### Screening crystals of space group P-4m2 for a target maximum zone-centre phonon frequency without LO shift

The question is which of 12 crystals of space group P-4m2 has a maximum zone-centre phonon frequency without LO shift of 692.1 cm⁻¹, within 20.0 cm⁻¹. I answer it by calculating the candidates one after another with PBE in the unnamed plane-wave code.

The table below gives the bulk modulus of each candidate, as known from earlier calculations.

| candidate | bulk modulus (GPa) |
|---|---|
| TaSiC2 | 192.9 |
| InAuSb2 | 44.5 |
| InBAsP | 83.0 |
| Tl6BiSb5 | 28.6 |
| ZnCuO2 | 127.3 |
| NbSiC2 | 186.7 |
| InBSb2 | 55.1 |
| Si3Sn | 70.0 |
| La2FeCoSi2 | 56.1 |
| Ga6BiSb5 | 43.1 |
| In6BiSb5 | 35.6 |
| Al6BiSb5 | 47.5 |

Among crystals of space group P-4m2, earlier results show that a higher bulk modulus mostly goes with a higher maximum zone-centre phonon frequency without LO shift. I let this guide which candidate to try.

The first candidate is Al6BiSb5, with a maximum zone-centre phonon frequency without LO shift of 324.2 cm⁻¹. The value is too low. So the next pick is ZnCuO2, whose bulk modulus is higher, at 127.3 GPa. It gives 487.0 cm⁻¹. Since the result is too low, I moved to NbSiC2, whose bulk modulus is higher at 186.7 GPa. The result is 682.7 cm⁻¹. This crystal is the one that matches the target of 692.1 cm⁻¹, so the search is complete.